We screen 12 films with (110) faces for an ionisation energy of 7.19 eV, with a tolerance of 0.10 eV. Each calculation uses PBE in Quantum ESPRESSO 7.5 and treats a single candidate. For each candidate, the band gap is known from previous calculations. These values are shown below.

| candidate | crystal structure | film | band gap (eV) |
|---|---|---|---|
| TiSiO4(110) | I4_1md | 8.8 Å | 2.32 |
| Na2HgO2(110) | I4/mmm | 7.4 Å | 1.96 |
| AlP(110) | zinc blende | 13.6 Å | 1.08 |
| SnPbTe2(110) | P4/mmm | 16.2 Å | 0.35 |
| CuInS2(110) | I-42d | 7.9 Å | 0.65 |
| CdSe(110) | zinc blende | 10.9 Å | 1.18 |
| Al2InN3(110) | Cmc2_1 | 14.7 Å | 1.64 |
| Y2Si2O7(110) | C2/m | 5.4 Å | 3.70 |
| Al2O3(110) | C2/m | 5.7 Å | 3.85 |
| ZnO(110) | zinc blende | 4.9 Å | 1.52 |
| TiO2(110) | I4_1/amd | 5.4 Å | 2.84 |
| MgO(110) | zinc blende | 4.9 Å | 2.47 |

Previous results on films with (110) faces indicate that the ionisation energy is mostly higher where the band gap is larger. The search relies on this trend.

1. The search begins with AlP(110). Its ionisation energy is 5.71 eV.
2. The result undershoots. A larger band gap should help, so we take MgO(110) (2.47 eV). It returns 5.21 eV.
3. MgO(110) does not follow the trend. Its result moves away from the target, so the band gap is not the sole guide. The search goes on. Since the value is below the target, we try Al2O3(110), with a larger band gap of 3.85 eV. This gives 7.15 eV.

The search is complete after three runs, as this crystal meets the target within the tolerance.